In this exercise we ask at which share of Cl replaced by I the transverse speed of sound of CsCl (CsCl type) reaches 1.411 km/s, within 0.020 km/s. We answer it with PBEsol calculations in Quantum ESPRESSO 7.5. Keep in mind that results can be obtained for 0, 25, 50, 75 and 100 % only, so those are the settings we can check.

Our first try is at 25 %, and it comes out at 1.498 km/s.

Too high so far. To see which way the value moves, we make a second run at 50 %, which gives 1.412 km/s. We are within the tolerance now, and the search stops.